Pressure as a control on the density of Ga3In2P5 (R3m)

At which pressure does the density of Ga3In2P5 (R3m) come to 4.55 g/cm³, within 0.02 g/cm³? Calculations with PBEsol in the unnamed code are used to answer this. Runs are possible at 0, 2, 4 and 6 GPa only, so the answer has to be one of these settings.

At 4 GPa, the first run yields 4.66 g/cm³.

So far the result is too high, and because pressure raises the density, the search moves to 2 GPa. There the calculation gives 4.56 g/cm³. That result lies close enough to 4.55 g/cm³, so no further run is needed.